## WMo2Si6 (C222): density as controlled by biaxial strain in the (001) plane

The question addressed here is what biaxial strain in the (001) plane gives WMo2Si6 (C222) a density of 7.851 g/cm³, to within 0.020 g/cm³. Each step is a calculation with PBE, carried out in GPAW. The available settings are limited to -4.5, -3, -1.5 and 0 %.

A first calculation at 0 % returns 7.385 g/cm³. The value so far is too low. Since stretching a crystal usually lowers its density, the next run used -1.5 %, which gave 7.539 g/cm³.

On a straight-line estimate the target falls at about -4.5 %, so the next run is at the nearest setting, -4.5 %. It gives 7.854 g/cm³. As this is close enough to the target of 7.851 g/cm³, no further runs were needed.